### The biaxial strain in the (010) plane at which SnO2 (Pbcn) attains a specified minimum direct gap

At which biaxial strain in the (010) plane does the minimum direct gap of SnO2 (Pbcn) reach 1.43 eV, within 0.02 eV? This is determined here through PBEsol calculations in FLEUR MaX-R8.1. Calculations are available only at the following settings: -2, -1, 0, +1 and +2 %.

The first run, at 0 %, gives 1.22 eV. A second run is needed to find the direction, the first value being too low. It is made at -1 % and gives 1.34 eV. A linear estimate from the last two results places the target near -1.7 %. At -2 %, the closest setting available, the value is 1.43 eV. With this result inside the tolerance, the search stops.